Search over biaxial strain in its plane for Hf2VSe6 (single layer). Goal: film height = 3.300 Å within 0.007 Å. Runs: PBEsol, Quantum ESPRESSO 7.5. Runs are available only at -2.4, -1.2, 0, +1.2 and +2.4 %.

Start at 0 %. Result: 3.230 Å. To see which way to go from a value that is too low, run at +2.4 %. It gives 3.158 Å. A line through the last two results gives about -2.3 %. Nearest setting is -2.4 %, result 3.304 Å. This is within the tolerance around the target of 3.300 Å, so the search ends here after three runs.